Question: at which biaxial strain in the (001) plane does the mean nearest-neighbour distance of Ta2O5 (Pmm2) reach 1.9398 Å, within 0.0020 Å? Calculations with PBE in VASP are used to answer it. The available settings are restricted to -2, -1, 0, +1 and +2 %.

A first calculation at 0 % gives 1.9488 Å.

-1 % is chosen next because the value so far is too high and stretching a crystal usually moves its atoms apart. It gives 1.9384 Å. That lies within the tolerance, so no further run is needed. Total: two runs.